Hunting through films with (11-20) faces that contain sulfur for a target ionisation energy

Using PBEsol in Quantum ESPRESSO, I searched 11 films with (11-20) faces that contain sulfur for an ionisation energy of 4.99 eV, within 0.05 eV, one calculation at a time. For each candidate, the band gap is known from earlier calculations. Here are the values.

| candidate | crystal structure | film | band gap (eV) |
|---|---|---|---|
| Na2BiSbS4(11-20) | – | 8 Å, Sb at the surface | 1.7 |
| GaCuS2(11-20) | P3m1 | 5.6 Å | 0.9 |
| MgZn2S3(11-20) | R3m | 3.8 Å | 3.2 |
| ZnSiCS(11-20) | R3m | 6.6 Å | 1.1 |
| Mg2Zn2SeS3(11-20) | P3m1 | 7.9 Å | 2.7 |
| Zn4TeSe2S(11-20) | P3m1 | 10.0 Å | 1.7 |
| Hf2SN2(11-20) | P6_3/mmc | 7.1 Å | 1.8 |
| CdHgS2(11-20) | R3m | 8.3 Å | 1.1 |
| Zn5SeS4(11-20) | R3m | 3.8 Å | 2.9 |
| Zn3Hg2SeS4(11-20) | R3m | 4.0 Å | 2.0 |
| NaBiS2(11-20) | R-3m | 6.0 Å | 0.5 |

In earlier results for films with (11-20) faces that contain sulfur, a larger band gap is mostly paired with a higher ionisation energy. I used that pattern to decide which candidate to try.

First up is NaBiS2(11-20), with an ionisation energy of 4.53 eV. That is too low, so next comes a crystal with a larger band gap: ZnSiCS(11-20), with 1.1 eV. It gives 5.02 eV. So this is the crystal the search was meant to find.